Identification of a crystal with a given density among crystals of space group P6/mmm

The search concerned 13 crystals of space group P6/mmm. A density of 11.30 g/cm³, with a tolerance of 0.40 g/cm³, was to be found, and the candidates were calculated one at a time at the PBEsol level with VASP. The table below gives the previously known mean atomic mass of each candidate.

| candidate | mean atomic mass (u) |
|---|---|
| CaAg3Pt2 | 125.64 |
| LuOs3B2 | 127.88 |
| GdCo5 | 75.32 |
| LuCo3Ag2 | 94.58 |
| TiAl6Co6 | 43.34 |
| GdFe5 | 72.75 |
| InAg | 111.34 |
| CaHfAu10 | 182.36 |
| YFe5 | 61.36 |
| YAg5 | 104.71 |
| LiGa2 | 48.80 |
| BaTaIr6Si4 | 132.00 |
| YAl2Ru3 | 74.35 |

Since, for crystals of space group P6/mmm, a higher mean atomic mass has mostly been accompanied by a higher density in earlier results, candidates are chosen with this in view. For GdCo5, calculated first, the result was 9.48 g/cm³. The value falls short of the target. Accordingly, LuCo3Ag2, whose mean atomic mass is higher at 94.58 u, was calculated next and yielded 10.33 g/cm³. Drawing a straight line through the previous two results pointed to a mean atomic mass of about 116.56 u. Among those left, InAg (111.34 u) was closest. Its result was 8.32 g/cm³. Against expectation, the value for InAg lies further from the target. Evidently the mean atomic mass does not determine the outcome alone. The search was continued. A result below the target was obtained, so LuOs3B2 was selected, having a higher mean atomic mass of 127.88 u. The calculation gave 16.33 g/cm³. A linear estimate from the last two results placed the target at a mean atomic mass of about 117.49 u. The nearest candidate left was CaAg3Pt2 (125.64 u), which gave 11.03 g/cm³. The target of 11.30 g/cm³ is thus met within the tolerance, and the search is concluded after five runs.